**Search among crystals of space group Cm for a set transverse speed of sound**

The aim is to find, among 13 crystals of space group Cm, one with a transverse speed of sound of 3.8 km/s to within 0.1 km/s. Each candidate is calculated in turn with PET-OMat-S in UPET 0.3.1.

Below is the mean nearest-neighbour distance of each candidate, as obtained in earlier calculations.

| candidate | mean nearest-neighbour distance (Å) |
|---|---|
| HfNbAs4 | 2.68 |
| Ga4Bi2AsP | 2.52 |
| Ni3Sn2BiSb | 2.62 |
| GePb6C | 2.60 |
| Si4GePb2C5 | 2.00 |
| CdAg2SnTe3S | 2.64 |
| AlGa3InSb4As | 2.64 |
| Cu4AgRh | 2.58 |
| W5Mo3N8 | 2.18 |
| GaIn2N3 | 2.06 |
| In2CdSnAsP3 | 2.58 |
| ZnCd2HgSe4 | 2.59 |
| ZrHf5CN5 | 2.25 |

Candidates are chosen using a trend seen in earlier results for crystals of space group Cm. Those with a larger mean nearest-neighbour distance mostly show a lower transverse speed of sound.

Starting with Ga4Bi2AsP, we obtain 2.0 km/s. The result falls short of the target. We move to a smaller mean nearest-neighbour distance and take Si4GePb2C5 (2.00 Å), which yields 3.7 km/s. The result is close enough to 3.8 km/s, and this crystal completes the search.